GaIn3Se3S (P3m1): solving for the biaxial strain in the (0001) plane at a wanted density

Question: at what biaxial strain in the (0001) plane does the density of GaIn3Se3S (P3m1) reach 5.012 g/cm³, within 0.010 g/cm³? I answered this with rVV10 calculations in the unnamed code. Only -2, -1, 0, +1 and +2 % can be run, and nothing in between.

First run, at -2 %: 5.077 g/cm³. The last value is too high, and stretching a crystal usually lowers its density. The next setting is therefore -1 %, with a result of 5.007 g/cm³. This meets the target within the tolerance. Total: two runs. Interpolated between the runs, 5.012 g/cm³ exactly corresponds to about -1.07 %.